Which biaxial strain in the (111) plane brings the volume per atom of Ir2Pb2O7 (Fd-3m) to 12.1 Å³, within 0.1 Å³? Calculations with PBEsol, done in VASP, settle this. Only the settings -1, 0, +1 and +2 % can be computed.

Run 1 is at 0 %. It gives 12.3 Å³. The value is too high. We know that stretching a crystal usually gives it more volume. So we move to −1 %. The result is 12.1 Å³. This is close enough. The search stops.